TaNbN2 (P-6m2) with the biaxial strain in the (0001) plane varied to match a required mean nearest-neighbour distance

For TaNbN2 (P-6m2), the question was which biaxial strain in the (0001) plane would bring the mean nearest-neighbour distance to 2.2016 Å, within 0.0008 Å. Runs with PBE in VASP 6.6.1 were made to settle it. The available settings were -1.5, -1, -0.5 and 0 %, and no calculations were made between or beyond them.

At -1 %, the first calculation gave 2.2032 Å. At this stage the value was too high. It is known that stretching a crystal usually moves its atoms apart. The search therefore continued with -1.5 %, and the result was 2.1993 Å. No setting met the target. The results for -1.5 % and -1 %, two neighbouring settings, bracketed 2.2016 Å, but both lay outside the tolerance. The nearest was -1 % at 2.2032 Å, and linear interpolation between them put the target at roughly -1.21 %.